**Worked example: choosing among crystals of space group P4/mmm by shear modulus**

Which of 13 crystals of space group P4/mmm has a shear modulus of 25.0 GPa, to within 3.0 GPa? We calculate the shear modulus for one candidate at a time, using PET-OMAD-S in UPET.

The table below lists, for each candidate, the volume per atom obtained in earlier calculations.

| candidate | volume per atom (Å³) |
|---|---|
| TaAsP | 15.2 |
| Cs2GeSnCl6 | 30.9 |
| KN3 | 17.0 |
| Hg2Ir | 20.9 |
| Li2GaPb | 18.5 |
| Ta5W4Mo | 16.5 |
| La2PS | 25.8 |
| TiAlMo2 | 15.3 |
| Li2InPb | 20.2 |
| AlCuIr2 | 13.0 |
| Cd2Sn2TeSe3 | 25.4 |
| NaLiAl2Se4 | 18.9 |
| Ba2VInO6 | 13.5 |

For crystals of space group P4/mmm, earlier results indicate that volume per atom and shear modulus mostly run against each other. A larger volume per atom tends to mean a smaller value of shear modulus, and we let this steer the search.

Beginning with Ta5W4Mo, we find 58.3 GPa. This is too high, so we turn to a crystal with a larger volume per atom: Hg2Ir, whose volume per atom is 20.9 Å³. It gives 50.3 GPa. The value lies above the target, so the next candidate should have a larger volume per atom. We take La2PS, with 25.8 Å³, and obtain 26.1 GPa. With this result the search ends, since the crystal matches the target of 25.0 GPa.